Question: which of these 13 crystals of space group R-3m reaches a volume per atom of 25.5 Å³, within 0.6 Å³? I answer it by calculating candidates one by one with r2SCAN+D3(BJ) in the unnamed code. For every candidate the mean atomic mass is known beforehand:

| candidate | mean atomic mass (u) |
|---|---|
| ScAuO2 | 68.5 |
| Sb2TeSe2 | 105.8 |
| As2Te2S | 87.4 |
| Li5NCl2 | 15.0 |
| GaIn4N5 | 59.9 |
| MgAl2Se4 | 56.3 |
| ScAgO2 | 46.2 |
| CdCl2 | 61.1 |
| Sn6BiAs3 | 114.6 |
| KYS2 | 48.0 |
| Al2TeSe2 | 67.9 |
| MgSc2Se4 | 61.4 |
| CuScO2 | 35.1 |

Earlier results for crystals of space group R-3m show that those with a higher mean atomic mass mostly have a larger volume per atom. I use this to choose the next candidate.

My first choice is Sb2TeSe2, which gives 28.8 Å³.

Too high. I move to a lower mean atomic mass and choose As2Te2S (87.4 u), which gives 25.5 Å³.

The result is within the tolerance, so this is the crystal I wanted.